The question addressed is at which biaxial strain in the (0001) plane the effective hole mass of In8TeSe6S (R3m) comes to 0.12 mₑ, within 0.01 mₑ. It is answered with PBE+D3(BJ) calculations in Quantum ESPRESSO. The available settings are limited to -3, -2, -1 and 0 %.

A first run is made at -2 % and gives 0.20 mₑ. This is too high, and one run does not show which way to go, so a second run is made at 0 %. It gives 0.12 mₑ. With this, 0.12 mₑ is reached within the tolerance, and no further setting is tried.